Maximum zone-centre phonon frequency without LO shift as a selection criterion for crystals of space group C2/m that contain phosphorus

Among 10 crystals of space group C2/m that contain phosphorus, one is sought whose maximum zone-centre phonon frequency without LO shift lies within 7.00 cm⁻¹ of 418.95 cm⁻¹. The maximum zone-centre phonon frequency without LO shift is obtained candidate by candidate from PET-OMAD-S calculations in UPET. The following table gives, for each candidate, the mean nearest-neighbour distance as found in earlier calculations.

| candidate | mean nearest-neighbour distance (Å) |
|---|---|
| MoP2 | 2.38 |
| SrCaCd4P4 | 2.68 |
| Ag2SbPS4 | 2.58 |
| NbAsP | 2.49 |
| BaSrPd4P4 | 2.54 |
| YAg2PS4 | 2.56 |
| TaP2 | 2.45 |
| Sc5PN4 | 2.21 |
| NbP2 | 2.45 |
| LaAg2PS4 | 2.56 |

In earlier results for crystals of space group C2/m that contain phosphorus, those with a larger mean nearest-neighbour distance have mostly shown a lower maximum zone-centre phonon frequency without LO shift. The search makes use of this. Sc5PN4 is taken first. Its maximum zone-centre phonon frequency without LO shift is 570.67 cm⁻¹. With the result above the target, TaP2 follows, having a mean nearest-neighbour distance of 2.45 Å, which is larger. Its result is 420.14 cm⁻¹. With the target of 418.95 cm⁻¹ met within the tolerance, the search ends here, after two runs, with this crystal.